Tuning the density of HfBrN (Pmmn) by pressure

At which pressure does the density of HfBrN (Pmmn) come to 8.163 g/cm³, to within 0.050 g/cm³? Calculations with optB88-vdW in CP2K 2026.2 are used to find out. Calculations are available only at the following settings: 0, 2, 4, 6 and 8 GPa.

The search starts at 0 GPa, with a result of 7.145 g/cm³. Pressure raises the density, and the value so far is too low. The next run accordingly uses 2 GPa and yields 7.485 g/cm³. A linear estimate from the last two points puts the target near 6.0 GPa. The run at 6 GPa, the closest available setting, gives 7.951 g/cm³. The linear estimate is 7.8 GPa. The next run is therefore at 8 GPa, and it gives 8.139 g/cm³. This meets the target of 8.163 g/cm³ within the tolerance, and the search stops here.

The table below gives the complete sequence of runs.

| pressure (GPa) | density (g/cm³) |
|---|---|
| 0 | 7.145 |
| 2 | 7.485 |
| 6 | 7.951 |
| 8 | 8.139 |